At what thickness of a film with (110) faces does the mean nearest-neighbour distance of MgO (zinc blende) reach 1.9267 Å, to within 0.0004 Å? We answer this with calculations using MACE-MPA-0 in MACE. We can carry out runs at 4.9, 6.5, 8.2 and 9.8 Å and at no other settings.

Starting at 8.2 Å, we find 1.9448 Å. Too high, then. One point says nothing about direction, so we add a run at 9.8 Å and obtain 1.9477 Å.

The last step went the wrong way, so we turn to 6.5 Å, on the other side. This gives 1.9280 Å. Right direction, not far enough. At 4.9 Å, one step further, the result is 1.9269 Å. This result lies within the tolerance, which completes the search.